The task: find the biaxial strain in the (010) plane at which the maximum atomic spin moment of VMn3O8 (Pmmm) comes to 2.479 μB, within 0.006 μB. The runs use LDA in SIESTA. Structure relaxation was done separately, with PBE. Only a limited set of settings is available. It consists of 0, +0.5, +1 and +1.5 %.

At +1.5 %, the first run gives 2.551 μB.
At the end of the range, the first run gave a value that is too high. That leaves settings on one side only. Next is +1 %, which gives 2.520 μB.
By a straight line through the last two points, the target lies at about +0.34 %. The run at +0.5 %, the nearest setting, gives 2.490 μB.
Still short of the target. Going further, to 0 %, gives 2.459 μB.
No setting meets the tolerance. The target of 2.479 μB lies between the results for 0 % and +0.5 %, which are neighbours. Neither is close enough. The closest is +0.5 %, with 2.490 μB. A straight line between the two results reaches the target at about +0.32 %.

Here are the runs, in the order in which they were carried out.

| strain (%) | max. spin moment of an atom (μB) |
|---|---|
| 1.5 | 2.551 |
| 1 | 2.520 |
| 0.5 | 2.490 |
| 0 | 2.459 |